### Target maximum zone-centre phonon frequency without LO shift among crystals with the rock-salt structure

Among 10 crystals with the rock-salt structure, one with a maximum zone-centre phonon frequency without LO shift of 238 cm⁻¹ ± 20 cm⁻¹ is to be found. PBE calculations in CP2K are made for one candidate at a time. From earlier calculations, the following values of bulk modulus are available for the candidates:

| candidate | bulk modulus (GPa) |
|---|---|
| ScP | 98.65 |
| VC | 311.49 |
| YAs | 77.27 |
| LaSe | 70.49 |
| ScAs | 84.89 |
| SrSe | 40.66 |
| LaAs | 66.54 |
| TaC | 328.06 |
| ZrS | 136.23 |
| ScSb | 65.83 |

For crystals with the rock-salt structure, earlier results indicate that the maximum zone-centre phonon frequency without LO shift is mostly higher when the bulk modulus is higher. This trend was applied when selecting candidates.

1. The first candidate is LaAs, for which 128 cm⁻¹ is obtained.
2. Since the value is too low, a higher bulk modulus is looked for. ZrS (136.23 GPa) is chosen and gives 238 cm⁻¹.

This crystal matches the target of 238 cm⁻¹ within the tolerance and is taken as the result of the search.